Finding the biaxial strain in the (010) plane at which BN (Fmm2) reaches a chosen minimum optical phonon frequency

In this example we ask at which biaxial strain in the (010) plane the minimum optical phonon frequency of BN (Fmm2) reaches 727.46 cm⁻¹, within 1.00 cm⁻¹. We answer the question with calculations using rev-vdW-DF2 in VASP 6.6.1. The available settings are limited to -2.4, -1.2, 0, +1.2 and +2.4 %, and the answer must be sought among these.

We begin at 0 % and obtain 744.47 cm⁻¹.

So far the result is too high. To find out which direction lowers it, we try +2.4 % and obtain 751.16 cm⁻¹.

The last step went the wrong way, so we turn to the other side and try −1.2 %. This gives 737.39 cm⁻¹.

A linear estimate from the last two runs places the target near −3.8 %. The closest setting we can use is −2.4 %, and there the result is 727.49 cm⁻¹.

The result meets the target of 727.46 cm⁻¹ within the tolerance, and no further runs are needed.

The following table summarizes the runs discussed so far, arranged in the sequence in which they were performed.

```
strain (%)  min. optical phonon at Γ (cm⁻¹)
0                                    744.47
2.4                                  751.16
−1.2                                 737.39
−2.4                                 727.49
```